## Finding the biaxial strain in the (001) plane that gives NaSrIn3P4 (P-43m) a chosen mean nearest-neighbour distance

At which biaxial strain in the (001) plane does the mean nearest-neighbour distance of NaSrIn3P4 (P-43m) come to 2.662 Å, within 0.001 Å? This is answered with r2SCAN in VASP 6.6.1. Values can be obtained at 0, +1, +2 and +3 %, but not in between.

At 0 %, the first run gives 2.655 Å. The next run uses +2 % and gives 2.671 Å. This choice follows from the last result, which was too low, and from the fact that stretching a crystal usually moves its atoms apart. A linear estimate from the last two runs puts the target near +0.9 %. The closest available setting is +1 %, which gives 2.663 Å. This meets the target of 2.662 Å within the tolerance. The search is complete.